**Density of MnGaNi2 (Heusler) as a function of strain along [111] under uniaxial stress**

Target: density of MnGaNi2 (Heusler) at 8.655 g/cm³ ± 0.007 g/cm³. Variable: strain along [111] under uniaxial stress. Method PBEsol, program VASP. Runs are available only at -1.5, -0.75, 0, +0.75 and +1.5 %.

Run 1, at 0 %: 8.617 g/cm³.

The result is too low, and stretching a crystal usually lowers its density. That points to -1.5 %, which was run next and gives 8.690 g/cm³.

From a linear fit to the last two runs, target near -0.78 %. Closest setting -0.75 % gives 8.654 g/cm³.

That meets the tolerance. No further runs needed.